The formation energy of 12 crystals of space group Amm2 is calculated one candidate after another with MACE-MPA-0 in MACE, until one is within 0.1000 eV/atom of -0.5902 eV/atom. From earlier calculations, the mean nearest-neighbour distance of each candidate is known. The values are given in the following table.

<table>
<tr><th>candidate</th><th>mean nearest-neighbour distance (Å)</th></tr>
<tr><td>Mg10AlAs</td><td>3.06</td></tr>
<tr><td>Zr3Ru2WSi3</td><td>2.58</td></tr>
<tr><td>CoNi2B3</td><td>1.94</td></tr>
<tr><td>CsRbCa2Y2Te6</td><td>3.14</td></tr>
<tr><td>SrHf2PbS6</td><td>2.59</td></tr>
<tr><td>CaTaNb2O6</td><td>2.06</td></tr>
<tr><td>Au4SiPbSb4</td><td>2.67</td></tr>
<tr><td>K2TaNbO6</td><td>2.13</td></tr>
<tr><td>Mn3Cu3Sn2</td><td>2.64</td></tr>
<tr><td>ScVSi2Ge2</td><td>2.56</td></tr>
<tr><td>TaPb2BiO6</td><td>2.09</td></tr>
<tr><td>Ag3Ru3Mo2</td><td>2.64</td></tr>
</table>

Earlier results for crystals of space group Amm2 show that those with a larger mean nearest-neighbour distance mostly have a higher formation energy. This was used to guide the choice. Starting with Au4SiPbSb4, the calculated formation energy is 0.0973 eV/atom. Because the result is too high, ScVSi2Ge2 is calculated next, as its mean nearest-neighbour distance of 2.56 Å is smaller. It gives -0.2761 eV/atom. The result is too high, so a crystal with a smaller mean nearest-neighbour distance is chosen next: K2TaNbO6, with 2.13 Å. It gives -2.7064 eV/atom. Based on the results and the rule used to guide the search, the crystal sought should have a mean nearest-neighbour distance between 2.13 Å and 2.56 Å. None of the remaining candidates falls within these limits, so the search was stopped. The nearest value came from ScVSi2Ge2 (-0.2761 eV/atom).